Using PBEsol in SIESTA 5.4.2, the biaxial strain in the (001) plane was adjusted from run to run to bring the maximum zone-centre phonon frequency without LO shift of NaBr (rock salt) to 162.1 cm⁻¹, within 1.0 cm⁻¹. The available settings are limited to 0, +1.5, +3 and +4.5 %.

At +1.5 %, the starting point, the result is 153.9 cm⁻¹.

The result is under the target, but one run alone gives no direction. At +3 %, the value is 162.0 cm⁻¹. As this is close enough to the target of 162.1 cm⁻¹, no further runs were needed.